Here we search for the pressure that gives CdCN2 (R-3m) a volume per atom of 11.173 Å³, to within 0.100 Å³. The calculations are done with PBEsol, using VASP. We cannot choose any setting we like here. The only ones we can run are 0, 5, 10 and 20 GPa.

The search starts at 0 GPa, where the result is 13.109 Å³.

The value so far is too high. We know that pressure lowers the volume per atom, so the next setting should lie on the side this points to. We try 5 GPa, which gives 12.476 Å³.

A straight line through the last two runs reaches the target at about 15.3 GPa. The nearest setting available is 20 GPa, and it gives 11.192 Å³.

This is close enough to the target of 11.173 Å³, so the search ends after three runs.